At which strain along [001] under uniaxial stress does the transverse strain of CdSe (zinc blende) come to -1.242 %, to within 0.100 %? Calculations with PBE in VASP 6.6.1 are used to find out. Calculations are available only at the following settings: -3, -1.5, +1.5 and +3 %.

Run 1 at -1.5 % gives 0.617 %. Given that the present value is too high and that a crystal that is stretched in one direction usually shrinks across it, the appropriate next setting is +1.5 %. It gives -0.611 %. A straight line through the last two points meets the target at about +3.0 %, so the next run is at +3 %, the nearest available setting. It gives -1.211 %. The result is within the tolerance, so no further runs are needed. Total: three runs.